Which of 10 crystals with the cubic perovskite structure has an effective electron mass of 0.375 mₑ, within 0.009 mₑ? The search answers this by calculating one candidate at a time with WC in GPAW.

For each candidate, the band gap is already known from previous calculations. The table collects these values.

| candidate | band gap (eV) |
|---|---|
| CaZrO3 | 3.30 |
| LuGaO3 | 2.98 |
| CaSnO3 | 1.78 |
| RbNbO3 | 1.46 |
| LaGaO3 | 3.30 |
| KNbO3 | 1.53 |
| YGaO3 | 2.71 |
| KZnF3 | 3.68 |
| CaTiO3 | 1.89 |
| MgTiO3 | 1.74 |

For crystals with the cubic perovskite structure, earlier results link band gap and effective electron mass. A higher value of one mostly comes with a higher value of the other. The choice of candidates follows this. Candidate 1 is LuGaO3, with an effective electron mass of 0.485 mₑ. The value is above the target. The next candidate should have a smaller band gap. CaTiO3 has 1.89 eV, and it gives 0.535 mₑ. The result for CaTiO3 departs from the expected trend. The band gap does not account for everything. Further candidates follow. Since the value is too high, we move to a smaller band gap. The candidate is RbNbO3 (1.46 eV), which gives 0.378 mₑ. The result matches the target of 0.375 mₑ within the tolerance. The search ends with this crystal.